The aim is to find the strain along [001] under uniaxial stress at which the uniaxial stress of CuSbS2 (Pnma) reaches −0.53 GPa, within 0.05 GPa. This is determined by calculations with r2SCAN in the unnamed code. Of all conceivable settings, runs are possible only at -1, -0.5, +0.5 and +1 %.

An initial calculation at −0.5 % resulted in −0.27 GPa.
Because more stretching needs more tensile stress, a result that is too high indicates on which side the next setting lies. −1 % was therefore run, giving −0.54 GPa.
This is within the tolerance of the target, and the search was ended after two runs.